Searching crystals that contain arsenic for a target estimated Vickers hardness

The target is an estimated Vickers hardness of 3.54 GPa, with a tolerance of 0.20 GPa. We compute candidates from 17 crystals that contain arsenic one after the other, using PBEsol in GPAW.

For each candidate, the bulk modulus is known from earlier calculations. The table lists these values.

| candidate | structure | bulk modulus (GPa) |
|---|---|---|
| GaBSbAs | R3m | 84 |
| GaAl3As4 | Pmm2 | 72 |
| AlIn2AsP2 | I-4m2 | 70 |
| Al3InSb2As2 | Amm2 | 57 |
| Al2GaAs3 | I-4m2 | 72 |
| Al4Sb3As | I-42m | 58 |
| In3AsP2 | I-4m2 | 64 |
| In3SbAs2 | I-4m2 | 52 |
| In3SbAsP | Imm2 | 55 |
| GaB2SbAs2 | I-4m2 | 99 |
| Al4SbAs3 | I-42m | 67 |
| GaIn3Sb2As2 | Cm | 52 |
| In4AsP3 | Cm | 65 |
| Al2InAsP2 | Imm2 | 76 |
| Al4As3P | P3m1 | 76 |
| Al4AsP3 | Amm2 | 83 |
| Ga5InAs6 | P3m1 | 66 |

The choice follows a trend seen in earlier results for crystals that contain arsenic. Those with a higher bulk modulus mostly also have a higher estimated Vickers hardness.

1. We start with Al4As3P. The calculation gives 5.92 GPa.
2. This is too high, so we take a crystal with a lower bulk modulus next: Al4Sb3As, whose bulk modulus is 58 GPa. It gives 4.70 GPa.
3. To lower the result, we pick In3SbAs2, whose bulk modulus is lower at 52 GPa. The calculation gives 3.66 GPa.

This crystal matches the target of 3.54 GPa, and the search stops after three runs.